Which of 14 crystals of three elements has a maximum zone-centre phonon frequency without LO shift of 1089.5 cm⁻¹, within 20.0 cm⁻¹? To answer this, the maximum zone-centre phonon frequency without LO shift is computed for each candidate in turn, with GFN1-xTB in tblite.

The bulk modulus of each candidate, known from earlier calculations, is listed in the following table.

```
candidate         bulk modulus (GPa)
Si4SnC5 (I-4)                  193.4
Si6Ge7Sn (R3)                   76.2
Al3AsP2 (I-4m2)                 69.2
HfSi5C6 (Pm)                   180.7
B3PN2 (I-4m2)                  277.0
Al4As3P (Pm)                    68.0
Al3AsP2 (P3m1)                  69.4
V5CN4 (I4/m)                   178.8
Si2GeSn3 (P3m1)                 67.5
ZrTi4N5 (R-3m)                 236.0
Si5SnN8 (Pm)                   147.2
B6PN5 (R3)                     317.5
Si2PbN4 (P2_1/m)               104.0
B3AsP2 (Cm)                    158.9
```

Earlier results for crystals of three elements show that a higher bulk modulus mostly goes with a higher maximum zone-centre phonon frequency without LO shift. This tendency guided the choice of candidates.

1. The first candidate is B3PN2, with a calculated maximum zone-centre phonon frequency without LO shift of 988.9 cm⁻¹.
2. This result is too low, so a crystal with a higher bulk modulus is taken next: B6PN5, with 317.5 GPa. It gives 1098.0 cm⁻¹.

As the result lies within the tolerance, the search ended with this crystal.